**Finding the share of Se replaced by S that gives SbSeI (Pnma) a set mean nearest-neighbour distance**

This section looks at the mean nearest-neighbour distance of SbSeI (Pnma). We look for the share of Se replaced by S where it equals 2.7701 Å, within 0.0050 Å. All runs use PET-OMat-S+D3(BJ) in UPET. The runs are limited to 0, 25, 50, 75 and 100 %.

The first run is at 0 %. It gives 2.8191 Å. The search started at one end of the range, and the result was too high. That leaves only the settings on one side. I chose 50 % for the next run. The result was 2.7667 Å. That is close enough to the target of 2.7701 Å. The search stops here. Between the runs, interpolation gives about 46.8 % for exactly 2.7701 Å.